For Cd6Te4SeS (P3), the uniaxial stress should come to 1.4 GPa, within 0.2 GPa. Calculations with Stillinger-Weber in LAMMPS determine the strain along [1-100] under uniaxial stress needed. Calculations are available only at the following settings: -2.4, -1.2, +1.2 and +2.4 %.

A first calculation at -1.2 % yields -0.7 GPa. So far the result is too low. It is known that more stretching needs more tensile stress. The search therefore continues with +1.2 % and obtains 0.7 GPa. The linear estimate from the last two runs is about +2.4 %. We take +2.4 %, the nearest setting available, and obtain 1.5 GPa. That falls within the tolerance, which ends the search. It took three runs in total.